Which of 9 crystals of three elements has a volume per atom of 30.92 Å³, within 0.60 Å³? Runs with PBE in VASP test one candidate at a time.

For every candidate, the mean atomic mass is known in advance. It is listed below.

```
candidate         mean atomic mass (u)
HfH3F (P4mm)                        40
Be3TeSe2 (P1)                       52
Zr2SiC (P4/mmm)                     56
Be3Cd2O3 (P3m1)                     37
Sc2AlP3 (P-6m2)                     35
Sc2As3Se3 (Cmmm)                    69
CsPbP2 (P4/mmm)                    101
Ga4Sb3P (P3m1)                      84
Ga2GeO3 (P6/mmm)                    43
```

The choice uses a trend seen before in crystals of three elements. Crystals of this kind with a higher mean atomic mass mostly have a larger volume per atom. First candidate: Be3TeSe2. Its volume per atom comes out at 19.16 Å³. Too low. So the next candidate has a higher mean atomic mass. This is Ga4Sb3P, at 84 u. Result: 27.67 Å³. A straight line through the last two results puts the target at a mean atomic mass of about 96 u. Of the candidates left, CsPbP2 comes nearest with 101 u, and it gives 30.63 Å³. It meets the target of 30.92 Å³ within the tolerance. The search stops after three runs.